Finding the biaxial strain in the (001) plane that gives ScIn3N4 (Pm-3m) the desired volume per atom

At which biaxial strain in the (001) plane does the volume per atom of ScIn3N4 (Pm-3m) come to 12.06 Å³, within 0.03 Å³? The question was answered with PBEsol calculations carried out in VASP. Runs are available at -4.5, -3, -1.5 and 0 % and at no other settings, which means the setting in question can only be one of these.

A first calculation at 0 % yields 12.27 Å³. It is known that stretching a crystal usually gives it more volume. With the current value too high, this pointed the search toward -3 %, and the run there gave 11.87 Å³. From a straight line through the last two runs, the target should be reached at about -1.6 %. The next run is therefore made at -1.5 %, the nearest setting available, and gives 12.07 Å³. This satisfies the tolerance, and the search is complete.

Each run mentioned above appears in the table that follows, listed in the sequence in which it was made.

| strain (%) | volume per atom (Å³) |
|---|---|
| 0 | 12.27 |
| -3 | 11.87 |
| -1.5 | 12.07 |